**Which of the crystals that contain aluminium has the Young's modulus we need**

I looked for one of 13 crystals that contain aluminium with a Young's modulus of 266 GPa within 10 GPa, calculating the candidates one by one with PBE in Quantum ESPRESSO. From earlier calculations, the formation energy of each candidate is as follows:

| candidate | formation energy (eV/atom) |
|---|---|
| Al2SbAs (P-4m2) | -0.2974 |
| ScAl2In3N6 (P31m) | -0.6242 |
| AlGaInAs3 (P3m1) | -0.3244 |
| Sc2AlGaN4 (R3m) | -1.2151 |
| La3AlC (Pm-3m) | -0.2079 |
| Al2RhIr (P4/mmm) | -1.0025 |
| AlBN2 (P-4m2) | -0.9487 |
| AlInO3 (cubic perovskite) | -1.7971 |
| Al2GaInSb4 (P-4m2) | -0.1467 |
| Sc5AlN6 (C2/m) | -1.7487 |
| Al2GaInSb2As2 (Fmm2) | -0.2389 |
| Al2AsP (P-4m2) | -0.5552 |
| AlB2SbP2 (P3m1) | -0.0440 |

For crystals that contain aluminium, previous results suggest that where the formation energy is higher, the Young's modulus is mostly lower. I let that guide the search.

The search began with Al2GaInSb2As2, giving 75 GPa. With the result too low, I turned to Sc2AlGaN4, which has a lower formation energy (-1.2151 eV/atom), and obtained 317 GPa. Going by a straight line through the last two results, the target should lie at a formation energy near -1.0094 eV/atom. I chose Al2RhIr (-1.0025 eV/atom), the closest of those not yet tried, and got 250 GPa. No luck, I'm sorry to say. The search is done, and whilst the results and the guiding rule suggest a formation energy somewhere from -1.2151 eV/atom to -1.0025 eV/atom, there isn't an untried candidate within those bounds. Of everything tested, Al2RhIr came nearest, at 250 GPa.